Searching crystals that contain silver for a given mean nearest-neighbour distance

Problem: which of the 11 crystals that contain silver has a mean nearest-neighbour distance of 2.66 Å, to within 0.03 Å? The mean nearest-neighbour distance is calculated with PBEsol in VASP 6.6.1, one candidate at a time. For every candidate the mean atomic mass is known in advance:

```
candidate,mean atomic mass (u)
In6AgHg (P-6m2),124.7
LiAg4F5 (R-3m),53.3
Ag2PdSn (Pmmn),110.2
GaAgHg2O4 (P2/m),80.3
InTlAg2S4 (I-4),82.9
Ag2ClF (P4/mmm),67.5
Ti2ZnAg (P4/mmm),67.2
NiCu2Ag3Sn2 (R3m),93.4
InAgSeS (I2_12_12_1),83.4
NaAgH2O2 (Pm),27.5
InAgS2 (R-3m),71.7
```

For crystals that contain silver, earlier results show the mean nearest-neighbour distance is mostly larger where the mean atomic mass is higher. That points the way. First, In6AgHg: 3.19 Å. Since the value exceeds the target, we choose a lower mean atomic mass: InAgSeS (83.4 u), which gives 2.52 Å. A linear estimate from the last two results gives a mean atomic mass of roughly 92.0 u. The closest remaining candidate is NiCu2Ag3Sn2, at 93.4 u, which gives 2.67 Å. We have found the crystal matching 2.66 Å, after three runs.